Goal: find which of 12 crystals that contain selenium has a band gap of 0.54 eV, within 0.06 eV. We calculate the band gap one candidate at a time with LDA+U in VASP. The structures come from an earlier relaxation with PBEsol, a different method from the one used here.

For guidance we list the known mean atomic mass of each candidate:

```
candidate           mean atomic mass (u)
Cu2ZnSnSe4 (I-42m)                 78.38
Cu2HgSnSe4 (I-42m)                 95.28
VSe (Cmcm)                         64.96
InAgSe2 (I-42d)                    95.16
CdCu2SnSe4 (I-42m)                 84.26
MnBi2Se4 (C2/m)                   112.68
GaCuSe2 (I-42d)                    72.80
KInSe2 (I-42d)                     77.97
LiInSe2 (I-42d)                    69.93
CaCu2SnSe4 (I-42m)                 75.22
CrAgSeS (R3m)                      67.72
InCuSe2 (I-42d)                    84.08
```

Earlier results for crystals that contain selenium show that those with a higher mean atomic mass mostly have a smaller band gap. This guides the choice of candidates.

First candidate: InAgSe2. Its band gap comes out at 0.00 eV.

The result lies below the target. Next is InCuSe2, whose mean atomic mass is lower (84.08 u), and it yields 0.00 eV.

We need a higher value and turn to GaCuSe2, with a lower mean atomic mass of 72.80 u. It returns 0.57 eV.

This crystal is the one the search looks for, so it stops here.